# Setting the volume per atom of Li2ICl (R-3m) by biaxial strain in the (10-10) plane

Target: a volume per atom of 19.158 Å³, within 0.040 Å³, for Li2ICl (R-3m). Setting varied: biaxial strain in the (10-10) plane. Method: LDA in VASP. Only the settings -3.6, -2.4, -1.2 and 0 % can be computed.

A first calculation at 0 % returns 20.007 Å³. So far the result is too high. Because stretching a crystal usually gives it more volume, the search moves to -2.4 %. The result there is 19.399 Å³.

Drawing a straight line through the last two points puts the target near -3.4 %. At -3.6 %, the nearest available setting, the value is 19.134 Å³. This is within the tolerance, so the search ends.